### Finding the biaxial strain in the (001) plane that gives TiSnPb2O6 (Fm-3m) the wanted mean nearest-neighbour distance

Problem: at which biaxial strain in the (001) plane does the mean nearest-neighbour distance of TiSnPb2O6 (Fm-3m) reach 2.1058 Å, to within 0.0020 Å? We answer this with PBEsol+U calculations in the unnamed code. Keep in mind that calculations are available only at -2.25, -1.5, -0.75 and 0 %, so the answer has to be one of these settings.

We start at 0 % and obtain 2.1377 Å. So far the result is too high. Recall that stretching a crystal usually moves its atoms apart. Following that, we try -0.75 % next and obtain 2.1270 Å. A linear estimate from the last two points puts the target near -2.24 %. We take the closest setting, -2.25 %, and obtain 2.1060 Å. That is close enough to the target of 2.1058 Å, and the search ends after three runs.